Selecting from crystals of space group R3m that contain strontium by Young's modulus

Calculations with SevenNet-0 in SevenNet 0.13.0 are used to search 9 crystals of space group R3m that contain strontium. The target is a Young's modulus of 12.9 GPa, with a tolerance of 3.0 GPa. One candidate is calculated at a time. For each candidate, the mean nearest-neighbour distance has already been calculated. We collect these values here.

```
candidate   mean nearest-neighbour distance (Å)
K2Ba3Sr3                                  4.170
SrZrNi2Sb2                                2.665
SrCaIr3O8                                 2.085
SrCaPt3O8                                 2.103
Ba3Na2Sr3                                 4.072
SrEuNF                                    2.560
Sr2ClF3                                   2.535
SrCaNF                                    2.528
Rb2Ba3Sr3                                 4.263
```

Earlier results suggest a rule that holds for crystals of space group R3m that contain strontium. Where the mean nearest-neighbour distance is larger, the Young's modulus is mostly lower. We follow this rule in choosing candidates.

A first calculation, for SrZrNi2Sb2, gives a Young's modulus of 66.4 GPa. The result lies above the target. We therefore turn to a crystal with a larger mean nearest-neighbour distance: K2Ba3Sr3, at 4.170 Å. Its value is 14.5 GPa. The search is complete after two runs. This is the crystal sought.